Finding the share of Ga replaced by In that gives GaAlN2 (P3m1) the density we want

We now use CP2K and LDA to find out at what share of Ga replaced by In the density of GaAlN2 (P3m1) comes to 5.160 g/cm³, allowing a tolerance of 0.040 g/cm³. Runs are possible at 0, 33.3, 66.7 and 100 %, and at no other settings in between or beyond these.

The first run, at 100 %, gives 5.567 g/cm³. Our first run sat at one end of the range of settings, and the value it gave was too high. The only way forward is towards the other end, so we try 66.7 % next and obtain 5.369 g/cm³.

Fitting a straight line to the last two runs puts the target at about 32 %. Running at the nearest available setting, 33.3 %, we obtain 5.133 g/cm³. That falls within the tolerance, and the search is complete.

The runs discussed above are collected in the table below, in the order in which they were carried out.

```
share replaced (%)  density (g/cm³)
100                           5.567
66.7                          5.369
33.3                          5.133
```